The aim is to find the strain along [001] under uniaxial stress at which the volume per atom of Ga2In2SbAs2P (Pmm2) equals 27.28 Å³ to within 0.01 Å³. Calculations were performed with PET-OMat-S in UPET 0.3.1. Within this data set, the setting takes the values -1.6, -0.8, 0, +0.8 and +1.6 % only.

The initial calculation at 0 % yields 27.35 Å³.
The value obtained so far is too high, and stretching a crystal usually gives it more volume. The search therefore moved to -1.6 %, where the result is 27.21 Å³.
The last two results, connected by a straight line, meet the target at about -0.80 %. At -0.8 %, the closest available setting, the result is 27.28 Å³.
This value lies within the tolerance of the target, and the search stops here.

The runs are collected below in the order in which they were made.

```
strain (%)  volume per atom (Å³)
0                          27.35
-1.6                       27.21
-0.8                       27.28
```